**Finding the thickness of a film with (11-20) faces that gives TaC (WC type) a target mean nearest-neighbour distance**

At what thickness of a film with (11-20) faces does TaC (WC type) reach a mean nearest-neighbour distance of 2.1092 Å, to within 0.0030 Å? Calculations with PBEsol in the unnamed code can settle this. For this one, runs can be done at 6, 7.6, 9.1 and 10.6 Å and nowhere in between.

I started at 7.6 Å, which gives 2.1378 Å. Too high, but a single run doesn't show the trend. A second run at 9.1 Å gives 2.1597 Å. The result moved away from the target, so I went the other way, to 6 Å, which gives 2.1071 Å. The result is within the tolerance around the target, which ends the search after three runs.